Using PET-MAD-S 1.6+D3(BJ) in UPET, we search for the biaxial strain in the (001) plane that gives HgCdSe2 (Cm) a mean nearest-neighbour distance of 2.6435 Å, within 0.0008 Å. At settings other than -1.5, -0.75, 0, +0.75 and +1.5 %, no runs could be done.

We start at 0 %, which gives 2.6413 Å.

Up to this point the value was too low. It is known that stretching a crystal usually moves its atoms apart, so the search moved to +1.5 % and obtained 2.6490 Å.

The last two runs give a linear estimate of about +0.43 %. The nearest setting to this is +0.75 %, where the result is 2.6452 Å.

The search ended without a match. Between the adjacent settings 0 % and +0.75 % the result passes 2.6435 Å, but neither setting is within the tolerance. The best is +0.75 %, with 2.6452 Å, and a straight line between the two points reaches the target at about +0.42 %.